**An elastic constant C11 to order: choosing from crystals of three elements**

The task: find among 12 crystals of three elements one whose elastic constant C11 is 73 GPa, within 9 GPa. I worked through the candidates one at a time with SevenNet-0 in SevenNet 0.13.0. For each candidate, the volume per atom is known from earlier calculations. Here are the values.

```json
[
  {"candidate": "Zn3SnO4", "structure": "P3m1", "volume per atom (Å³)": 13.90},
  {"candidate": "AlInS3", "structure": "P6_3/mmc", "volume per atom (Å³)": 21.24},
  {"candidate": "Co2NiSn6", "structure": "P-3m1", "volume per atom (Å³)": 20.39},
  {"candidate": "Zr2HfN3", "structure": "P-3m1", "volume per atom (Å³)": 12.10},
  {"candidate": "Ga5SbAs4", "structure": "R3m", "volume per atom (Å³)": 24.90},
  {"candidate": "Al2SbAs", "structure": "P-4m2", "volume per atom (Å³)": 26.55},
  {"candidate": "WSiC2", "structure": "P3m1", "volume per atom (Å³)": 11.54},
  {"candidate": "Ag2AuSn3", "structure": "P6_3/mmc", "volume per atom (Å³)": 23.80},
  {"candidate": "CoNi2Ge6", "structure": "P-3m1", "volume per atom (Å³)": 15.59},
  {"candidate": "LuYO3", "structure": "P3m1", "volume per atom (Å³)": 13.32},
  {"candidate": "Zn2TeSe", "structure": "P4/mmm", "volume per atom (Å³)": 21.70},
  {"candidate": "CaCuSi", "structure": "P-62m", "volume per atom (Å³)": 18.71}
]
```

For crystals of three elements, earlier results show a clear tendency: a larger volume per atom mostly comes with a lower elastic constant C11. I let this guide the choice.

1. I started with WSiC2, which gives 301 GPa.
2. Since the value is too high, I chose Ag2AuSn3, with a volume per atom of 23.80 Å³, which is larger. The result is 72 GPa.

This is the crystal I was looking for, and the search ends after two runs.